# Density of states near the Fermi level of NbWTe4 (single layer) as a function of biaxial strain in its plane

For NbWTe4 (single layer), which biaxial strain in its plane gives a density of states near the Fermi level of 0.485 states/eV per atom? Within 0.010 states/eV per atom is close enough. Calculations with r2SCAN in GPAW 26.7.0 will tell. We can only run the calculations at -1, 0, +1 and +2 %.

At 0 %, the starting point, the value is 0.331 states/eV per atom. The result lies below the target, and one run gives no direction. So we also run at -1 %, which gives 0.286 states/eV per atom. This is worse, not better. So we switch to the other side, at +2 %. There the value is 0.486 states/eV per atom. That is close enough to 0.485 states/eV per atom. The search stops after three runs.